Runs with PBEsol in GPAW 26.7.0 are used to find the strain along [0001] under uniaxial stress at which the transverse strain of VWCN (R3m) equals -0.24 % within 0.05 %. Calculations are available only at the following settings: -2, -1, +1 and +2 %.

A first calculation at +2 % yields -0.46 %. The value so far is too low. Since a crystal that is stretched in one direction usually shrinks across it, the next run moves to -1 %, which gives 0.24 %. The linear estimate from the last two runs is about +1.1 %. We take +1 %, the nearest setting available, and obtain -0.23 %. The result is close enough to the target of -0.24 %, and the search stops here.